The question here is what biaxial strain in the (001) plane brings the density of MgZnBi4O12 (Pm) to 7.564 g/cm³, within 0.020 g/cm³. Runs with PBEsol in the unnamed code are used to find it. The data set contains runs for -1.6, -0.8, 0, +0.8 and +1.6 %, and for no other settings.

The first setting tried is 0 %, and the result is 7.724 g/cm³. At this point the value is too high. The search continues on the side given by the fact that stretching a crystal usually lowers its density, which leads to +0.8 % and a result of 7.644 g/cm³. Following a straight line through the two most recent runs, the target would be met at roughly +1.60 %. At +1.6 %, the nearest setting, the result is 7.568 g/cm³. This is within the tolerance, and the search ends after three runs.